Which of these 12 crystals of space group I4mm has a formation energy of -1.2952 eV/atom, within 0.1000 eV/atom? We calculate the formation energy with PBEsol in Quantum ESPRESSO 7.5, one candidate at a time.

The mean atomic mass of all candidates is known beforehand and is given in the table.

```
candidate   mean atomic mass (u)
Hf2TiC2N                      74
Sr3NbAlO7                     41
Ba3NbAlO7                     54
CoNiRuSi6                     43
ZrPtPb3O7                     85
Sr3HfSnO7                     56
NiCu4Ag2                      76
VMoS5                         44
HfTiNbN3                      60
NbWMo                        124
Ca3NiReSe7                    76
Ca3NbAlO7                     29
```

We can use what is known about crystals of space group I4mm. In earlier results, those with a higher mean atomic mass mostly had a higher formation energy, and we choose the next candidate accordingly.

We begin with Sr3NbAlO7, which gives -3.0172 eV/atom. To bring the result up, we pick a crystal with a higher mean atomic mass, namely NiCu4Ag2 at 76 u. The calculation gives 0.0608 eV/atom. A linear estimate from the last two results points to a mean atomic mass near 61 u. The closest remaining candidate is HfTiNbN3 (60 u), which gives -1.7018 eV/atom. Since we are below the target, we move to a higher mean atomic mass. The candidate is Hf2TiC2N (74 u), and it gives -1.3153 eV/atom. That is within the tolerance, so this crystal is the one we wanted.